The task is to find which of 12 crystals with the spinel structure has a longitudinal speed of sound of 8.5 km/s, within 0.1 km/s. For this, the longitudinal speed of sound of one candidate after another is calculated with SevenNet-l3i5, using SevenNet.

The table below gives the volume per atom for each candidate, as obtained in earlier calculations.

```
candidate,volume per atom (Å³)
MgGa2O4,10.79
MgAl2Se4,22.72
MnGa2O4,11.29
Al2CuSe4,20.96
Sc2ZnO4,12.19
ZnGa2O4,10.81
Ti2FeS4,17.89
Mn2SiO4,11.05
ZnAl2O4,9.76
MgAl2O4,9.74
Mg2PbO4,12.45
ZnIn2O4,13.28
```

From earlier results it is known that, for crystals with the spinel structure, the longitudinal speed of sound is mostly lower when the volume per atom is larger. This rule, which is limited to crystals with the spinel structure, is followed here.

1. To begin with, the longitudinal speed of sound of Mn2SiO4 is calculated. It is 7.3 km/s.
2. The value is too low. The next candidate is therefore ZnAl2O4, whose volume per atom of 9.76 Å³ is smaller, and 8.5 km/s is found for it.

This crystal is therefore the one that was looked for, and the search is complete.